## Searching crystals of space group Fmm2 for a target shear modulus

Here 9 crystals of space group Fmm2 are searched for a shear modulus of 44.8 GPa, within 1.0 GPa, with one candidate at a time calculated by PBE in VASP 6.6.1.

The table below summarises the formation energy of the candidates, known from earlier calculations.

```
candidate     formation energy (eV/atom)
Zn3CdTe2Se2                      -0.5484
Al3GaSb2As2                      -0.2747
Ca2Cd2SbAsI2                     -0.7272
MgZnCd2Se2S2                     -0.8206
Si3Sn                             0.1923
Mg2Zn2TeSe3                      -0.8777
Mg6BiSbAs2                       -0.4092
Si3Ge                             0.1090
Na3SbSe2S2                       -0.7483
```

For crystals of space group Fmm2, earlier results indicate that the shear modulus is mostly higher where the formation energy is higher. The search uses this as a guide. The first candidate is Mg2Zn2TeSe3, and its shear modulus comes out as 19.1 GPa. That is too low, so a crystal with a higher formation energy comes next: Al3GaSb2As2, whose formation energy is -0.2747 eV/atom. It gives 33.5 GPa. Since the result is too low, the next candidate has a higher formation energy. This is Si3Ge, at 0.1090 eV/atom, and it gives 44.9 GPa. The crystal thus meets the target within the tolerance, and the search ended.